# Finding a crystal with a given volume per atom among crystals that contain aluminium

Among 14 crystals that contain aluminium, we look for one whose volume per atom equals 26.44 Å³ to within 0.70 Å³. The volume per atom is calculated with PBE in VASP 6.6.1, one candidate after another.

As a guide, the following table gives the known mean atomic mass of each candidate.

```json
[
  {"candidate": "V3Al13 (R32)", "mean atomic mass (u)": 31.47},
  {"candidate": "Al4B3Sb (F-43m)", "mean atomic mass (u)": 32.76},
  {"candidate": "AlGa2N3 (Imm2)", "mean atomic mass (u)": 34.74},
  {"candidate": "AlC3 (Fm-3m)", "mean atomic mass (u)": 15.75},
  {"candidate": "Sr3AlN3 (P6_3/m)", "mean atomic mass (u)": 47.41},
  {"candidate": "AlGa2As3 (P-6m2)", "mean atomic mass (u)": 65.20},
  {"candidate": "AlCo (P4/mmm)", "mean atomic mass (u)": 42.96},
  {"candidate": "Al5GaN6 (P-3m1)", "mean atomic mass (u)": 24.06},
  {"candidate": "Al2Cu (P6_3/mmc)", "mean atomic mass (u)": 39.17},
  {"candidate": "Sr2AlO (P-1)", "mean atomic mass (u)": 54.56},
  {"candidate": "AlCu6 (Pm-3m)", "mean atomic mass (u)": 58.32},
  {"candidate": "Al3BAs4 (C2)", "mean atomic mass (u)": 48.93},
  {"candidate": "NbAl2F3 (P-6m2)", "mean atomic mass (u)": 33.98},
  {"candidate": "VAl2N3 (P-3m1)", "mean atomic mass (u)": 24.49}
]
```

Within crystals that contain aluminium, earlier results show that a larger volume per atom is mostly found together with a higher mean atomic mass, and we let this guide the choice. Our first choice is AlC3, for which we obtain 8.70 Å³. Since the value is too low, the search turns to a higher mean atomic mass, choosing Sr2AlO (54.56 u). It gives 26.09 Å³. Since this is within the tolerance of the target, this crystal is the one we were looking for.